We seek the pressure at which the density of Ba2HfO4 (I4/mmm) reaches 7.8 g/cm³ within 0.1 g/cm³, using calculations with PBEsol in GPAW 26.7.0. Calculations are available only at 0, 4, 8 and 12 GPa.

The first run, at 0 GPa, gives 7.4 g/cm³. The result is too low. It is known that pressure raises the density, which points to 8 GPa. The run at 8 GPa gives 7.8 g/cm³. This lies within tolerance, so the search stops after two runs.